Finding the pressure that gives ZnAlAuO4 (R3m) a chosen mean nearest-neighbour distance

For ZnAlAuO4 (R3m), we look for the pressure that gives a mean nearest-neighbour distance of 1.942 Å, to within 0.003 Å. Each run is a PET-OMat-S calculation in UPET 0.3.1. The choice is restricted to 0, 4, 8 and 16 GPa, since these are the only settings at which a run can be made.

At 16 GPa, the starting point, the result is 1.915 Å. So far the value is too low. Physics gives a clear hint here: pressure usually brings the atoms closer together. Following that hint, we move to 8 GPa and obtain 1.941 Å. This result lies within the tolerance, which completes the search.